The question is at which biaxial strain in the (11-20) plane the strain normal to the plane of Au (hcp) equals 2.15 %, to within 0.30 %. It is answered by PBE+D3 calculations carried out in CP2K 2026.2. Runs are available only at the following settings: -1.6, -0.8, +0.8 and +1.6 %.

The first run is made at -0.8 % and gives 1.61 %.

Because a crystal that is stretched in a plane usually gets thinner across it, and the value obtained so far is too low, the search moves to -1.6 %. This run gives 2.98 %.

Since the target of 2.15 % lies between the results for the adjacent settings -1.6 % and -0.8 %, and neither is within the tolerance, the search stops here. Best result: -0.8 %, with 1.61 %. The straight line joining both results crosses the target at roughly -1.12 %.